How the biaxial strain in the (100) plane can be chosen to give Nb2O5 (C2/m) a set band gap

Using DD-r2SCANH in the unnamed plane-wave code, we search for the biaxial strain in the (100) plane at which the band gap of Nb2O5 (C2/m) equals 4.783 eV to within 0.010 eV. The geometries entering these calculations come from a prior relaxation with HSE06. The only settings at which we can run the calculation are -1.5, -0.75, 0, +0.75 and +1.5 %.

The search opens with a run at 0 %, which gives 4.643 eV. The value is below the target, but from one run alone we cannot tell in which direction to go. A second run at +0.75 % gives 4.716 eV.

By a linear estimate from the last two runs, the target should lie at about +1.44 %. The run at +1.5 %, the nearest setting available, gives 4.785 eV. The result therefore lies close enough to the target of 4.783 eV, and we stop after three runs.